At which strain along [010] under uniaxial stress does the mean nearest-neighbour distance of InNi2Bi (Pmn2_1) equal 2.618 Å, within 0.001 Å? PET-OMat-S calculations in UPET are used to answer this. Runs are available at 0, +1.2, +2.4 and +3.6 % and at no intermediate or further settings.

The run at 0 % is the first and gives 2.634 Å. The first run used a setting at one end of the available range, and the result was too high. Only settings on one side are therefore left, and +2.4 % was run next. It gave 2.623 Å. A linear estimate from the last two results gives about +3.5 %. The closest setting that can be used is +3.6 %, and it gives 2.618 Å. The result is within the tolerance, which ends the search. In total, three runs were needed.